The question is: what biaxial strain in the (11-20) plane brings the Young's modulus of GaN (wurtzite) to 273.21 GPa, to within 0.50 GPa? The calculations use PBEsol in Quantum ESPRESSO. For this question, the set of allowed settings is fixed: -1.6, -0.8, 0, +0.8 and +1.6 %.

Run 1 is at -0.8 % and gives 272.17 GPa. Too low. A single run does not say which way to change the setting, so the next run is at +0.8 %. It gives 267.19 GPa. The direction was wrong, so the next setting is on the other side: -1.6 %. It gives 273.43 GPa. This lies within the tolerance around the target, and the search is complete after three runs.